Here is the question. At which strain along [111] under uniaxial stress does the Debye temperature of SiC (zinc blende) reach 1123.1 K, within 1.0 K? We answer it with PBEsol calculations in Quantum ESPRESSO. There are runs at 0, +1.5, +3 and +4.5 %. Those are the only settings we can use.

The first run is at 0 %. It gives 1146.7 K. With the extreme setting yielding an excessive value in the first run, the remaining candidates all lie on a single side. The subsequent calculation at +1.5 % returns 1140.4 K. Draw a straight line through the last two runs. It hits the target at about +5.6 %. The nearest setting we can use is +4.5 %, and it gives 1123.3 K. This meets the target 1123.1 K within the tolerance. No more runs are needed.